At what share of Fe replaced by Mn does the density of Fe4Ni7Pt5 (Cmm2) reach 12.927 g/cm³, within 0.010 g/cm³? Calculations with PET-OMat-S in UPET answer this. Calculations can be done for 0, 25, 50, 75 and 100 % and for no other setting.

We start at 0 % and get 13.118 g/cm³.

The value from the first run is too high. That run used an extreme setting, so every remaining setting lies on one side. We try 25 % next and get 13.037 g/cm³.

The linear estimate from the last two runs is about 59 %. We take 50 %, the nearest available, and obtain 12.986 g/cm³.

By a linear estimate, the target lies at about 79 %. The closest available setting is 75 %, and it gives 12.920 g/cm³.

Close enough to the target of 12.927 g/cm³. The search ends after four runs.

The runs, in the order they were carried out, are collected here.

| share replaced (%) | density (g/cm³) |
|---|---|
| 0 | 13.118 |
| 25 | 13.037 |
| 50 | 12.986 |
| 75 | 12.920 |